## Search over biaxial strain in the (110) plane for a chosen volume per atom of InF3 (ReO3 type)

For InF3 (ReO3 type), the biaxial strain in the (110) plane that gives a volume per atom of 18.073 Å³, within 0.030 Å³, is sought with MACE-MPA-0+D3(BJ) calculations in MACE 0.3.16. Available settings for runs: -3, -2, -1 and 0 %, and none in between.

At 0 %, the result is 18.434 Å³. So far the result is too high, and stretching a crystal usually gives it more volume. The search therefore moves to -2 %: 18.065 Å³. That is close enough to 18.073 Å³, within tolerance, so no further run is made. By interpolation, about -1.96 % would give exactly 18.073 Å³.